Thickness of a film with (010) faces as a route to a target mean nearest-neighbour distance in AlGa2N3 (Imm2)

Calculations with PET-OMat-S in UPET serve to find the thickness of a film with (010) faces that brings the mean nearest-neighbour distance of AlGa2N3 (Imm2) to 1.8721 Å, to within 0.0020 Å. Calculations are available only at 4.7, 9.5, 14.2 and 18.9 Å, so the answer must be chosen from these settings.

At 9.5 Å, the starting point, the result is 1.8986 Å. With the value above the target and no slope available from one run, a second run is made at 4.7 Å, giving 1.8716 Å. The target is reached at 4.7 Å, where the value is 1.8716 Å. In all, two runs were needed.